**Data on LaTiO3 (cubic perovskite): pressure and the resulting shortest interatomic distance**

Runs with PBEsol in the unnamed code are used to find the pressure at which LaTiO3 (cubic perovskite) has a shortest interatomic distance of 1.944 Å, to within 0.002 Å. Calculations are available only at the following settings: -1, 0, 0.3, 0.7, 1.5, 3, 5, 7.5 and 10 GPa.

The first setting tried is 0 GPa, and the value there is 1.953 Å.

The next run uses 3 GPa and gives 1.943 Å. This choice follows from the value so far being too high, since pressure usually brings the atoms closer together.

This is within the tolerance, and the search ends after two runs.